Here we ask which of 12 crystals that contain tungsten comes within 0.02 states/eV per atom of a density of states near the Fermi level of 0.28 states/eV per atom. Calculations with PBE in VASP are run for one candidate after another. Before these calculations, all structures were relaxed with PBEsol. We already know the mean atomic mass of all candidates, as the following table shows.

```
candidate  structure  mean atomic mass (u)
TiWSi2          Imm2                  72.0
Ta2WMo2C5       P3m1                  79.8
W6Mo            Fmmm                 171.3
WMoSi3Ge        Amm2                  72.8
TaWN2         Pmn2_1                  98.2
ZrWN          P4/nmm                  96.4
WMoN           I-4m2                  97.9
VW2Si6          C2/m                  65.2
WO2         P4_2/mnm                  71.9
ScWSiGe       Pmc2_1                  82.4
WSiC2           P3m1                  59.0
W2MoSi6         C2/m                  70.2
```

Earlier results for crystals that contain tungsten show that those with a higher mean atomic mass mostly have a higher density of states near the Fermi level as well. We use this to guide the choice among the candidates. We begin with W2MoSi6, which gives 0.09 states/eV per atom. Too low. The next candidate should have a higher mean atomic mass, so we pick WMoN, with 97.9 u, and get 0.64 states/eV per atom. Drawing a straight line through the last two results, we expect the target near a mean atomic mass of 79.8 u. The closest remaining candidate is Ta2WMo2C5, at 79.8 u, which gives 0.41 states/eV per atom. From a straight line through the previous two results, the target should sit at a mean atomic mass near 69.6 u. The best match left is WO2, whose mean atomic mass is 71.9 u, and it gives 0.29 states/eV per atom. So this crystal is the one we were searching for, and we can stop here.